The mean nearest-neighbour distance of Al3InAs2P2 (R3m) as a function of pressure

Using GFN1-xTB in tblite, we search for the pressure that gives Al3InAs2P2 (R3m) a mean nearest-neighbour distance of 2.367 Å, within a tolerance of 0.002 Å. Only the settings 0, 1, 2 and 4 GPa can actually be computed here.

At 0 GPa, the first result is 2.405 Å. So far the result is too high. We know that pressure usually brings the atoms closer together. That points us to 2 GPa, and this run gives 2.385 Å. Drawing a straight line through the last two results, we expect the target at about 3.8 GPa. At 4 GPa, the nearest setting we can use, the result is 2.368 Å. This lands close enough to 2.367 Å, and we stop.